On the dependence of the volume per atom of CuAu (P4/mmm) on pressure

The aim is to find, by calculation with PBE in VASP, the pressure for which the volume per atom of CuAu (P4/mmm) equals 14.842 Å³ within 0.030 Å³. Calculations are available at 0, 1.5, 3, 4.5 and 6 GPa and at no other settings.

A first calculation is made at 0 GPa and returns 15.002 Å³. It is known that pressure lowers the volume per atom. Given a value that is too high, the search turns to 1.5 GPa, where the result is 14.846 Å³. This lies within the tolerance of the target, and the search ends after two runs.